**Finding the biaxial strain in the (001) plane that gives WMoN2 (Imm2) a chosen mean nearest-neighbour distance**

In this part I wanted to find out at which biaxial strain in the (001) plane the mean nearest-neighbour distance of WMoN2 (Imm2) reaches 2.183 Å, within 0.001 Å. To answer this I ran calculations with PBE in Quantum ESPRESSO 7.5. My calculations are limited to the settings 0, +1.2, +2.4 and +3.6 %.

I started at 0 % and got 2.172 Å. Because stretching a crystal usually moves its atoms apart, and my value was too low, I tried +1.2 % next and obtained 2.178 Å. The straight line through the two most recent points meets the target at about +2.2 %, so I chose +2.4 % as the nearest possible setting. This gave 2.184 Å. The result is within the tolerance, which ended the search after three runs.